Using the unnamed code with r2SCAN+rVV10, I looked for the strain along [001] under uniaxial stress at which the mean nearest-neighbour distance of Co3NiSi8 (C2/m) came to 2.2849 Å, allowing a deviation of 0.0010 Å. Runs were possible at -3.6, -2.4, -1.2 and 0 % and at no other settings.

At 0 %, the first result was 2.2909 Å. With the result too high, I used the fact that stretching a crystal usually moves its atoms apart to pick the side of the next step. −2.4 % gave 2.2778 Å. A linear estimate from the previous two points gave about −1.1 %. I ran the nearest available setting, −1.2 %, which gave 2.2847 Å. That matched the target of 2.2849 Å within the tolerance, so I stopped.